Strain along [001] under uniaxial stress required for a given density of ScPt3 (Cu3Au type)

The target is a density of 16.50 g/cm³ ± 0.01 g/cm³ for ScPt3 (Cu3Au type). The strain along [001] under uniaxial stress is varied, and each setting is evaluated with PET-MAD-S 1.6 in UPET 0.3.1. Only the settings 0, +1.5, +3 and +4.5 % can be used for the runs.

At 0 %, the first calculation yielded 16.58 g/cm³. As the result is too high and stretching a crystal usually lowers its density, the search was moved accordingly. With +3 %, 16.40 g/cm³ was obtained. A straight line through the last two runs reaches the target at about +1.3 %. The nearest available setting, +1.5 %, gave 16.50 g/cm³. The required value of 16.50 g/cm³ is reproduced within the tolerance. No further settings were tried.